# Finding the biaxial strain in the (0001) plane that gives HfSe2 (CdI2 type) a chosen volume per atom

Goal: find the biaxial strain in the (0001) plane at which the volume per atom of HfSe2 (CdI2 type) equals 25.3 Å³ to within 0.1 Å³. Method: PBE+D3(BJ) calculations in GPAW. Runs can be done at -3, -1.5, 0, +1.5 and +3 %, and at no other setting.

Run 1 is at 0 % and gives 24.2 Å³. The next run uses +1.5 % and gives 24.8 Å³. This choice follows from two facts: the value so far is too low, and stretching a crystal usually gives it more volume. A straight line through the last two runs reaches the target at about +2.7 %. The nearest available setting is +3 %, and it gives 25.3 Å³. This result is within the tolerance, and the search ends after three runs.